For In2AsP (P-4m2), the question is which share of In replaced by Ga gives a lattice parameter a of 4.2285 Å within 0.0100 Å. It is answered with PBEsol calculations, run in GPAW. The choice is limited to 0, 25, 50, 75 and 100 %, since these are the only settings at which runs can be made.

A first run is made at 50 %. It gives 4.0901 Å.

With the result too low and only one point so far, a second run at 100 % is needed. It yields 3.9487 Å.

Following a straight line through the last two runs, the target lies near 1 %. The next run uses 0 %, the nearest setting, and gives 4.2215 Å.

The result lies within the tolerance, and the search stops here.